Calculations at the r2SCAN level in VASP 6.6.1 are used here to find at which strain along [010] under uniaxial stress the uniaxial stress of CoWP (Pnma) equals 1.338 GPa, within 0.300 GPa. We can run the calculations at -1, -0.5, +0.5 and +1 %, and at no other settings.

At -1 %, the first result is -2.554 GPa. The value so far is too low. Because more stretching needs more tensile stress, the next run uses +0.5 %, which gives 1.233 GPa. That is close enough to 1.338 GPa, and the search stops after two runs.